Adjusting the share of Sn replaced by Al to reach a target lattice parameter a in V3Sn (Pm-3n)

At which share of Sn replaced by Al does the lattice parameter a of V3Sn (Pm-3n) come to 4.816 Å, within 0.007 Å? This is found out here by a series of calculations with HSE06, carried out in the unnamed code. It should be kept in mind that runs are possible at 0, 25, 50, 75 and 100 % and at no other settings.

The first run is made at 25 %, and a value of 4.882 Å is obtained. The result is too high, but with only one run it is not known which way the setting should be changed. A second run is therefore made at 0 %, and 4.910 Å is obtained.

The next setting is found with a straight line through the last two runs, which meets the target at about 84 %. At 75 %, the nearest setting available, a value of 4.811 Å is obtained. The result is close enough to the target, 4.816 Å, and no further runs are needed. In total, three runs were made.